### Adjusting share of Nb replaced by V to obtain a given formation energy for TaNbN2 (P31m)

I want to find the share of Nb replaced by V at which TaNbN2 (P31m) has a formation energy of −1.35 eV/atom, within 0.01 eV/atom. For this, I run PBE calculations in SIESTA. My calculations are restricted to the settings 0, 33.3, 66.7 and 100 %, so I cannot evaluate any value in between.

I begin with a run at 100 % and obtain −1.28 eV/atom. Because the starting setting was already at the edge of the range and its result was too high, the search can only move in one direction. I take 66.7 % and obtain −1.31 eV/atom.

The linear estimate from the last two runs is about 22 %. The closest setting is 33.3 %. It gives −1.35 eV/atom. This is within the tolerance, so I stop here.